# Tuning the mean nearest-neighbour distance of Zn4S3O (Cm) by biaxial strain in the (010) plane

We searched for the biaxial strain in the (010) plane that brings the mean nearest-neighbour distance of Zn4S3O (Cm) to 2.1389 Å within 0.0020 Å, calculating each setting with PBEsol in VASP 6.6.1. The available runs are restricted to -2.4, -1.2, 0, +1.2 and +2.4 %, and intermediate settings were not computed.

At 0 %, the starting point, the result is 2.1522 Å. The value so far is too high, and since stretching a crystal usually moves its atoms apart, the next run moved to -1.2 %, which gave 2.1441 Å. From a straight line through the two latest points, the target should lie at about -2.0 %. The closest setting, -2.4 %, gives 2.1376 Å. The target, 2.1389 Å, is thus reached within the tolerance after three runs, and the search ends.